### A search among crystals that contain barium for a prescribed maximum atomic spin moment

Which of 14 crystals that contain barium has a maximum atomic spin moment of 1.84 μB (tolerance 0.10 μB)? Candidates are evaluated sequentially with PBEsol in SIESTA.

Previously calculated densities of states near the Fermi level for all candidates are as follows.

| candidate | structure | DOS within 0.2 eV of the Fermi level (states/eV per atom) |
|---|---|---|
| BaHfFe2O6 | P4/mmm | 0.49 |
| Ba2ScRuO6 | Fm-3m | 0.34 |
| BaSrRu2O6 | P4/mmm | 0.53 |
| Ba2MnCu2Se2O2 | I4/mmm | 0.31 |
| BaCoO3 | P6_3/mmc | 0.47 |
| BaFeO3 | cubic perovskite | 0.22 |
| Ba2FeHgO4 | P4/mmm | 0.21 |
| Ba2CoWO6 | Fm-3m | 0.46 |
| Ba2SrRuO6 | R-3 | 0.56 |
| BaFeO3 | P6_3/mmc | 0.30 |
| BaMoO3 | Cmcm | 0.39 |
| BaFeSn2O6 | P4/mmm | 0.38 |
| Ba2MnFeO6 | P4/mmm | 0.32 |
| Ba2NbFeO6 | P4/mmm | 0.24 |

Candidates are ordered using a trend found earlier for crystals that contain barium, in which a higher density of states near the Fermi level mostly goes with a smaller maximum atomic spin moment.

1. Starting with BaCoO3, the maximum atomic spin moment is 0.79 μB.
2. The result is too low. Next is a crystal with a lower density of states near the Fermi level: Ba2ScRuO6, with 0.34 states/eV per atom. It gives 1.49 μB.
3. The last two points, taken as linear, give a density of states near the Fermi level of about 0.28 states/eV per atom for the target. The nearest remaining candidate, BaFeO3 (P6_3/mmc) with 0.30 states/eV per atom, gives 1.72 μB.
4. The value falls short of the target. Ba2NbFeO6, whose density of states near the Fermi level is lower at 0.24 states/eV per atom, is calculated next. It gives 3.44 μB.

Over four runs, the search yields no match. A density of states near the Fermi level between 0.24 states/eV per atom and 0.30 states/eV per atom is indicated for the sought crystal by the data obtained and by the search rule. Among the untried candidates, none lies within these bounds. BaFeO3 (P6_3/mmc) gives the closest result, 1.72 μB.